### Adjusting biaxial strain in the (0001) plane to set the mean nearest-neighbour distance of MgVCu2O4 (P-6m2)

The aim was a mean nearest-neighbour distance of 1.932 Å for MgVCu2O4 (P-6m2), with a tolerance of 0.001 Å, reached by varying the biaxial strain in the (0001) plane. All runs were done in Quantum ESPRESSO at the PBE level. Runs were available for -1.5, -1, -0.5 and 0 %, and only for these.

Starting at -1 %, the calculation returned 1.928 Å.

The value so far was too low. Because stretching a crystal usually moves its atoms apart, the next run used 0 %, which gave 1.936 Å.

The straight line through the last two points crossed the target at about -0.50 %. At -0.5 %, the nearest setting, the result was 1.932 Å.

This was within the tolerance, and the search ended after three runs.